# A search among crystals that contain nitrogen for a given minimum direct gap

Which of 11 crystals that contain nitrogen has a minimum direct gap of 3.8 eV, within 0.2 eV? The minimum direct gap is calculated for one candidate at a time with r2SCAN in GPAW 26.7.0. Before these calculations, all crystal structures had been relaxed with r2SCAN+rVV10.

The candidates and their known mean atomic mass are as follows:

| candidate | mean atomic mass (u) |
|---|---|
| Ga6AsN5 (R32) | 46.9 |
| AlBN2 (P-62m) | 16.5 |
| B6AsN5 (R32) | 17.5 |
| BN (Fmm2) | 12.4 |
| GaN (P-6m2) | 41.9 |
| InBN2 (Aem2) | 38.4 |
| Al6AsN5 (R32) | 25.6 |
| BN (zinc blende) | 12.4 |
| BN (P-6m2) | 12.4 |
| GaBN2 (Aem2) | 27.1 |
| GaBN2 (P-62m) | 27.1 |

In crystals that contain nitrogen, mean atomic mass and minimum direct gap mostly move in opposite directions, according to earlier results. So a higher mean atomic mass points to a smaller minimum direct gap. This guides the choice.

The search starts with BN (zinc blende). The result is 9.6 eV.

That is too high. The next candidate has a higher mean atomic mass. It is GaN, at 41.9 u, and it gives 2.3 eV.

Joining the last two results with a straight line gives a target mean atomic mass of about 35.8 u. Next is InBN2, the closest left at 38.4 u. It gives 2.4 eV.

Since this falls short of the target, the search moves to a lower mean atomic mass. GaBN2 (Aem2) has 27.1 u and gives 3.8 eV.

This crystal is the one sought. No further candidates need checking.